### Finding the biaxial strain in the (11-20) plane that gives BaTiO3 (R3m) a chosen mean nearest-neighbour distance

I tried to determine the biaxial strain in the (11-20) plane at which BaTiO3 (R3m) reaches a mean nearest-neighbour distance of 2.0503 Å, allowing a deviation of 0.0006 Å. All runs were done with PBEsol in CP2K. Runs were possible only at -1.6, -0.8, 0, +0.8 and +1.6 %, so I had to choose from these values.

At 0 %, where I began, the value came out as 2.0607 Å. The value was above the target, but with only one run I did not know in which direction to change the setting. I therefore tried −1.6 % next and got 2.0619 Å. The last step went the wrong way, so I went to +0.8 % on the other side. This gave 2.0547 Å. A straight line through the last two runs reaches the target at about +2.27 %. The nearest setting I could use was +1.6 %, and it gave 2.0506 Å. Because this result is within the tolerance of the target, I did not need any further runs.